Determination of the strain along [0001] under uniaxial stress required for a given uniaxial stress of LaAgO2 (R-3m)

Calculations with LDA, carried out in CP2K 2026.2, are used to find the strain along [0001] under uniaxial stress at which LaAgO2 (R-3m) has a uniaxial stress of -2.42 GPa, to within 0.30 GPa. At settings other than -2, -1, +1 and +2 %, no runs could be done.

The first run, at -2 %, gives -3.04 GPa. It is known that more stretching needs more tensile stress. With the current value too low, the search therefore moves to +1 %, where the result is 1.54 GPa.

As the target is enclosed by the runs at -2 % and +1 %, the next setting is -1 %, between them. It gives -1.55 GPa. The search ends without a setting that satisfies the tolerance. The results for -2 % and -1 %, which are neighbours in the available range, enclose the target of -2.42 GPa. The closer one belongs to -2 % and equals -3.04 GPa. The linear estimate for the target is -1.6 %.